Calculations with the unnamed plane-wave code at the r2SCAN level are employed to determine the thickness of a film with (11-20) faces at which the band gap of Zn2Cd2TeS3 (P3m1) equals 1.94 eV within 0.07 eV. The structures had been optimised beforehand with PBEsol, a different method from that of the present calculations. Because runs can be performed only at 4, 6.1, 8.1 and 10.1 Å, the discussion that follows is confined to these settings.

The first run, at 6.1 Å, gives 2.27 eV.
This value is too high, and since a single run cannot show which direction to take, a second run is made at 8.1 Å, giving 1.98 eV.
The result is therefore close enough to the target, and the search concluded after two runs.